At which pressure does GaInAsP (Pmm2) have a band gap of 1.037 eV? A deviation of up to 0.009 eV is accepted. The search uses GLLB-SC calculations run in GPAW. Before these calculations, all structures were relaxed with HSE06. Runs are possible only at the following settings: 0, 0.5, 1 and 2 GPa.

Run 1: 0 GPa. Result: 0.849 eV. The first run used a setting at one end of the range. Its result was too low. Only settings on one side now remain. The next run uses 1 GPa. It gives 0.952 eV. A linear estimate from the last two runs gives about 1.83 GPa. The closest setting available is 2 GPa. The run there gives 1.038 eV. This value is within the tolerance around the target of 1.037 eV. The search is complete after three runs.